The aim here is to find the strain along the line at right angles to a shortest lattice vector under uniaxial stress at which ZnSnSeS (single layer) attains a minimum direct gap of 0.557 eV, to within 0.010 eV. The answer comes from calculations with PBEsol, run in VASP 6.6.1. Calculations are available only at the following settings: -2, -1, 0, +1 and +2 %.

A first calculation at 0 % yields 0.643 eV. The result is too high. To learn which way the value moves, a second calculation is made at -2 %, which returns 0.529 eV. The target lies between the results at -2 % and 0 %, so the next run is at -1 %, between the two. It gives 0.589 eV. The search ended without a match. The target of 0.557 eV falls between the results for the adjacent settings -2 % and -1 %, but both miss it by more than the tolerance allows. The nearest result came from -2 %, with 0.529 eV. Interpolating linearly between the two suggests the target would be reached at about -1.5 %.